### Computational search for a given electron affinity in films with (001) faces that contain oxygen

The electron affinity of 11 films with (001) faces that contain oxygen is computed candidate by candidate at the PBE level in GPAW until a value of 4.855 eV within 0.060 eV is obtained. Values of the band gap from earlier calculations are given below for all candidates.

| candidate | crystal structure | film | band gap (eV) |
|---|---|---|---|
| MgSiO3(001) | C2/m | 11.1 Å | 2.64 |
| TiO2(001) | Pnma | 13.6 Å | 2.47 |
| TiSi2O6(001) | C2/c | 5.0 Å | 0.57 |
| SrCuO2(001) | Cmcm | 4.0 Å | 0.40 |
| ZnP2O6(001) | C2/c | 9.5 Å | 2.44 |
| HfSnO4(001) | P2/c | 10.6 Å | 2.18 |
| SrMoO4(001) | I4_1/a | 9.1 Å | 3.60 |
| SiGeN2O(001) | P2_1 | 9.7 Å | 2.45 |
| ZrSiO4(001) | I4_1/a | 10.6 Å | 3.95 |
| CeO2(001) | I4_1/amd | 5.9 Å | 1.32 |
| Al4GeO8(001) | C2/m | 7.6 Å | 1.70 |

In previous results for films with (001) faces that contain oxygen, the band gap and the electron affinity tend to move in opposite directions, so a larger band gap is taken to indicate a smaller electron affinity when candidates are selected. Calculation of the first candidate, TiO2(001), gives 4.111 eV. Since this result is too low, a crystal with a smaller band gap is selected next: Al4GeO8(001), with 1.70 eV, which gives 4.896 eV. The target of 4.855 eV is thus met by this crystal, and no further candidates were examined.